### Screening crystals of space group P2_1/m for a chosen transverse speed of sound

The task is to find, among 11 crystals of space group P2_1/m, a crystal with a transverse speed of sound of 1.6 km/s, give or take 0.1 km/s. We compute the candidates one by one with MACE-MPA-0+D3(BJ) in MACE.

Earlier calculations provide the following values of mean nearest-neighbour distance for the candidates.

| candidate | mean nearest-neighbour distance (Å) |
|---|---|
| LuYO3 | 2.216 |
| Lu2Si2O7 | 1.721 |
| Sb4Te3S3 | 2.695 |
| Ge2SnN4 | 1.867 |
| BaCSIN | 2.086 |
| LaLuS3 | 2.721 |
| HfGeO4 | 1.867 |
| CdBiBrO2 | 2.302 |
| La2Si2O7 | 1.765 |
| SiGeSnN4 | 1.807 |
| ScAlInN3 | 2.140 |

In crystals of space group P2_1/m, a lower transverse speed of sound mostly goes with a larger mean nearest-neighbour distance, according to earlier results. This guides the search.

We calculate Lu2Si2O7 first and get 3.3 km/s. Too high. Next is CdBiBrO2, whose mean nearest-neighbour distance is larger, at 2.302 Å. The result is 1.6 km/s. This crystal is the one we were looking for.